It was to be found at which pressure the minimum direct gap of MgSnBi2O6 (Cm) comes to 3.40 eV, within 0.01 eV. For this, calculations were run with r2SCAN in VASP. Before these calculations, the structures were relaxed with PBE. The answer has to be looked for among 0, 2.5, 5 and 7.5 GPa, since runs are possible at these settings only.

The first run, at 0 GPa, gave 3.54 eV. Since the first run already used an extreme setting and its value came out too high, the search could only continue in one direction. The next run was made at 5 GPa, which gave 3.44 eV. The last two runs, joined by a straight line, reach the target at about 7.0 GPa. The run at 7.5 GPa, the nearest available setting, gave 3.41 eV. The tolerance is met by this value, so the search was concluded.